## Which of the crystals of two elements has the wanted minimum direct gap

We look for a crystal among 12 crystals of two elements with a minimum direct gap of 2.410 eV. A result within 0.300 eV counts. Each candidate is calculated on its own with r2SCAN0 in VASP. We already have the volume per atom for each candidate from earlier calculations. Here they are.

```
candidate    structure  volume per atom (Å³)
InAs          wurtzite                27.809
GaSb       zinc blende                28.242
GaP        zinc blende                19.969
La2O3            P-3m1                16.231
BaO          rock salt                20.977
BeO          rock salt                 5.836
Cu2S             Pn-3m                20.035
Cu2O             Pn-3m                12.895
MgO          rock salt                 9.069
PbS          rock salt                26.416
InP        zinc blende                25.265
Cu2Se            Pn-3m                23.459
```

Earlier results for crystals of two elements show a trend. Those with a larger volume per atom mostly have a smaller minimum direct gap. I used this to choose the next candidate. The first candidate is Cu2Se. Its minimum direct gap comes out as 3.844 eV. Since the result is too high, we look for a larger volume per atom. PbS has 26.416 Å³. Its result is 1.643 eV. A straight line through the last two results puts the target at a volume per atom of about 25.386 Å³. Of the crystals left, InP comes closest, at 25.265 Å³. It gives 2.453 eV. It meets the target within the tolerance. The search needed three runs to find this crystal.